The goal was to find, among 10 elemental crystals, a crystal with a Young's modulus of 81.1 GPa, give or take 10.0 GPa. Candidates were calculated one by one with EAM in LAMMPS. Previous calculations supplied the starting point, namely the mean nearest-neighbour distance of each candidate, listed here.

| candidate | structure | mean nearest-neighbour distance (Å) |
|---|---|---|
| Ta | bcc | 2.86 |
| Mg | P6_3/mmc | 3.18 |
| Au | I4/mmm | 2.81 |
| Re | fcc | 2.76 |
| Au | hcp | 2.88 |
| Ru | hcp | 2.65 |
| Pt | R-3m | 2.77 |
| W | bcc | 2.74 |
| Au | P6_3/mmc | 2.88 |
| Mg | bcc | 3.11 |

Earlier results for elemental crystals showed that those with a larger mean nearest-neighbour distance mostly had a lower Young's modulus, and this guided the choice.

1. The search began with Ru, which gave 506.5 GPa.
2. With the result too high, the next pick was Mg (bcc), whose mean nearest-neighbour distance was larger at 3.11 Å. It gave 51.9 GPa.
3. Too low, and the search moved to a smaller mean nearest-neighbour distance, choosing Au (hcp) (2.88 Å), which gave 80.8 GPa.

This was the crystal in question, since its value lay within the tolerance of the target.